Finding the biaxial strain in the (100) plane at which Co4Pd (I4/mmm) reaches a target density

Here is how I found the biaxial strain in the (100) plane at which Co4Pd (I4/mmm) has a density of 9.41 g/cm³, to within 0.02 g/cm³. All runs were done with MEAM in LAMMPS. Bear in mind that the calculations can be set up at -1.5, -0.75, 0, +0.75 and +1.5 % and at no other settings.

I started at 0 % and got 9.59 g/cm³. Since the value was too high and stretching a crystal usually lowers its density, the sensible next step was +0.75 %. It gave 9.50 g/cm³.

A straight line through the last two runs reaches the target at about +1.50 %, and the nearest setting available is +1.5 %, which gave 9.42 g/cm³. Since this lies within the tolerance, the search was complete after three runs.